Finding the pressure at which ZnSiN2 (P3m1) reaches a chosen minimum direct gap

This part asks at which pressure the minimum direct gap of ZnSiN2 (P3m1) comes to 1.92 eV, with a tolerance of 0.01 eV. To answer this, calculations were run with G0W0@PBE in VASP. For the relaxation of the crystal structures, PBE was used, a different method from the one behind these values. Only a fixed set of settings is available for the runs, namely 0, 1.5, 3, 4.5 and 6 GPa.

The first run, at 1.5 GPa, gives 1.80 eV. This is too low, and one run alone does not show which way to go, so a second run is made at 4.5 GPa. It gives 1.92 eV. With this value inside the tolerance, the search is finished.